Among 13 crystals of space group P-31m, we look for one with a density within 0.200 g/cm³ of 8.009 g/cm³. Calculations with PET-OMAD-S in UPET are run for one candidate at a time. Each candidate's mean atomic mass is already available, as the table shows.

```
candidate,mean atomic mass (u)
SrAs2S6,47.8
PbAs2O6,50.3
Ti10CuSn6,73.8
Nb6C5N,52.6
Mo2C,68.0
CaSb2O6,42.2
CdAs2O6,39.8
MgSn2Br6,82.3
AuPd2Te6,130.6
V2N,38.6
W2C,126.6
MgW2O6,54.2
BaW2O6,66.8
```

In crystals of space group P-31m, as earlier results show, the density is mostly higher where the mean atomic mass is higher. This points to which candidate to take.

Our first choice is Mo2C, and its density is 9.241 g/cm³.

The result is above the target. We therefore turn to a crystal with a lower mean atomic mass, namely MgW2O6 (54.2 u), and obtain 8.060 g/cm³.

This is the crystal we were looking for, so the search ends here.